Finding the pressure that gives VCo2NiSi2 (Pmn2_1) a chosen volume per atom

The pressure is varied until the volume per atom of VCo2NiSi2 (Pmn2_1), calculated with PBE in VASP, lies within 0.02 Å³ of 11.64 Å³. The choice is limited to 0, 2, 4 and 6 GPa, since runs are possible only there.

The first result, at 2 GPa, is 11.57 Å³. The value so far is too low. Since pressure lowers the volume per atom, the next setting is 0 GPa, which gives 11.68 Å³. The neighbouring settings 0 GPa and 2 GPa bracket the target of 11.64 Å³, but neither result lies within the tolerance. The closest is 0 GPa, with 11.68 Å³. A straight line between the two results reaches the target at about 0.7 GPa.